This search determines the strain along [001] under uniaxial stress that brings the mean nearest-neighbour distance of ZrTi3O8 (C222) to 1.9207 Å (tolerance 0.0007 Å). Each run is a rigid-ion Morse calculation in LAMMPS. Runs are available only at -2.4, -1.6, -0.8 and 0 %.

The search starts at -2.4 %, where the value is 1.9110 Å. Because stretching a crystal usually moves its atoms apart, a value that is too low calls for a move toward -1.6 %. That run gives 1.9156 Å. A linear estimate from the last two runs puts the target near -0.71 %. The closest setting available is -0.8 %, and it yields 1.9204 Å. The value falls inside the tolerance, and the search ends here.